**Tuning the minimum direct gap of AlInP2 (R3m) by varying the strain along [11-20] under uniaxial stress**

Runs with PBE in Quantum ESPRESSO 7.5 were used to locate the strain along [11-20] under uniaxial stress at which the minimum direct gap of AlInP2 (R3m) equals 1.34 eV to within 0.01 eV. Runs are restricted to the following settings: 0, +0.75, +1.5 and +2.25 %.

At 0 %, the first calculation gives 1.42 eV. The opening run was at the limit of the settings and gave too high a value. All other settings are therefore on the same side, and +1.5 % came next. It returned 1.34 eV. That meets the target within the tolerance, and the search ends there.